Al2Ga4As3P3 (Cm): the share of As replaced by Sb needed for a target volume per atom

This search finds the share of As replaced by Sb that gives Al2Ga4As3P3 (Cm) a volume per atom of 23.060 Å³, within 0.100 Å³. Each run is a PBE calculation in VASP 6.6.1. No setting other than 0, 33.3, 66.7 and 100 % can be run.

The first run, at 0 %, gives 22.216 Å³. The opening run, at an extreme setting, gave too low a value. That leaves settings on a single side. Next is 66.7 %, with a result of 24.100 Å³. Drawing a straight line through the last two points puts the target near 30 %. At 33.3 %, the nearest available setting, the value is 23.126 Å³. This is within the tolerance, so the search ends.